# Identification of a crystal with a given Debye temperature among crystals of space group Imm2

The target is a Debye temperature of 528.1 K, with a tolerance of 20.0 K, and the candidates are 10 crystals of space group Imm2. Their Debye temperature is calculated individually with SevenNet-0+D3(BJ) in SevenNet 0.13.0. The mean nearest-neighbour distance of each candidate is known from earlier calculations and is listed in the following table.

```json
[
  {"candidate": "Ti2SiSnO8", "mean nearest-neighbour distance (Å)": 1.868},
  {"candidate": "Cd2HgSeS2", "mean nearest-neighbour distance (Å)": 2.569},
  {"candidate": "Al2InSb3", "mean nearest-neighbour distance (Å)": 2.692},
  {"candidate": "Zr2SiSnO8", "mean nearest-neighbour distance (Å)": 1.923},
  {"candidate": "Al2InP3", "mean nearest-neighbour distance (Å)": 2.385},
  {"candidate": "Mg2HgSeS2", "mean nearest-neighbour distance (Å)": 2.485},
  {"candidate": "TaNbN2", "mean nearest-neighbour distance (Å)": 2.216},
  {"candidate": "Mg5SeS4", "mean nearest-neighbour distance (Å)": 2.447},
  {"candidate": "TaNbP2", "mean nearest-neighbour distance (Å)": 2.503},
  {"candidate": "AlInCu2O4", "mean nearest-neighbour distance (Å)": 1.898}
]
```

Among crystals of space group Imm2, a larger mean nearest-neighbour distance has mostly gone with a lower Debye temperature in earlier results, and the choice is made accordingly.

1. Cd2HgSeS2 is calculated first and gives 146.3 K.
2. Too low a result calls for a smaller mean nearest-neighbour distance. The candidate Ti2SiSnO8, at 1.868 Å, gives 687.1 K.
3. Since the value is too high, the search moves to a larger mean nearest-neighbour distance and takes TaNbN2 (2.216 Å), which yields 551.5 K.
4. The value lies above the target. Choosing a larger mean nearest-neighbour distance, the next candidate is Al2InP3 at 2.385 Å, giving 368.6 K.

No match was found. The mean nearest-neighbour distance of the wanted crystal should fall between 2.216 Å and 2.385 Å, judging by the results so far and the guiding rule, and no candidate left untried lies in that interval. Among the crystals computed in four runs, TaNbN2 came closest, with 551.5 K.